The question is which of 10 crystals that contain gold reaches a Young's modulus of 195 GPa, to within 5 GPa. Each candidate is calculated in turn using MACE-MPA-0 in MACE 0.3.16.

The table below lists the volume per atom of every candidate, taken from earlier calculations.

| candidate | structure | volume per atom (Å³) |
|---|---|---|
| ZrCu2Au | Heusler | 15.806 |
| NiAuSn2 | P-31m | 20.700 |
| Al2Ga2CoAu | R-3m | 17.170 |
| Zn3Au | P-6m2 | 15.857 |
| Ta2AgAu | Pmmm | 17.391 |
| ScZnAu6 | C2/m | 17.797 |
| Ag2AuSn | Amm2 | 19.553 |
| Ti3AuC | Pm-3m | 14.343 |
| Mn3Zn2Au | Cmmm | 14.719 |
| In2Au2Sn | P-3m1 | 24.656 |

For crystals that contain gold, earlier results show that a larger volume per atom mostly goes with a lower Young's modulus, and the choice of candidates followed this trend.

The first candidate is ScZnAu6, and its Young's modulus comes out as 50 GPa. Too low, so a crystal with a smaller volume per atom is tried: Ti3AuC, at 14.343 Å³, which gives 193 GPa. This is within the tolerance, and the search ended after two runs with this crystal.